## Setting the lattice parameter c of PbSe2 (I4/mcm) through the share of Se replaced by S

The question is at which share of Se replaced by S the lattice parameter c of PbSe2 (I4/mcm) reaches 7.85 Å, within 0.01 Å. It is answered by calculations with BEEF-vdW in VASP 6.6.1. At settings other than 0, 25, 50, 75 and 100 %, no runs could be done.

A first run is made at 50 %. It gives 7.82 Å. The result falls short of the target, and one run alone does not show which way the setting should change. A second run at 75 % gives 7.75 Å. The last step went in the wrong direction. The next run is therefore at 0 %, on the other side, and gives 7.95 Å. As the target is enclosed by the runs at 0 % and 50 %, the next setting is 25 %, between them. It gives 7.89 Å. No available setting meets the tolerance. The target of 7.85 Å lies between the results for the neighbouring settings 25 % and 50 %, of which 50 % comes closer, at 7.82 Å. A straight line through the two results reaches the target near 39 %.

For reference, the complete sequence of runs is given below.

```
share replaced (%)  c (Å)
50                   7.82
75                   7.75
0                    7.95
25                   7.89
```